The question here is at which thickness of a film with (110) faces the mean nearest-neighbour distance of LiZnP (half-Heusler) reaches 2.4248 Å, within 0.0010 Å, and calculations with r2SCAN+D3(BJ) in the unnamed plane-wave code are used to answer it. The search is confined to the settings 6.1, 10.2, 14.2 and 18.3 Å, since these are the only ones at which a run can be made.

The search opens with a run at 10.2 Å, which gives 2.4097 Å. The result falls short of the target. With only one run it is not yet known which way the setting should change, so a second run follows at 6.1 Å, and it yields 2.4056 Å. As the result has moved away from the target, the search turns back to 14.2 Å, on the other side, where the result is 2.4195 Å. This is closer, though not yet close enough, so we continue in the same direction to 18.3 Å, where the result is 2.4251 Å. This meets the target 2.4248 Å within the tolerance, which concludes the search after four runs.